**Tuning the pressure of GaN (wurtzite) by isotropic strain**

The question addressed here is what isotropic strain gives GaN (wurtzite) a pressure of -3.29 GPa, allowing a deviation of 0.50 GPa. It is answered by calculations with PBE in the unnamed plane-wave code. Results can be obtained at +0.6, +1.2, +1.8, +2.4 and +3 %, but not at intermediate or further settings.

At +1.8 %, the initial calculation yields -8.18 GPa. So far the value is too low. It is known that compressing the lattice raises the pressure. The search therefore continues with +0.6 %, and the result is -2.97 GPa. This agrees with the target of -3.29 GPa within the tolerance, and the search ends after two runs.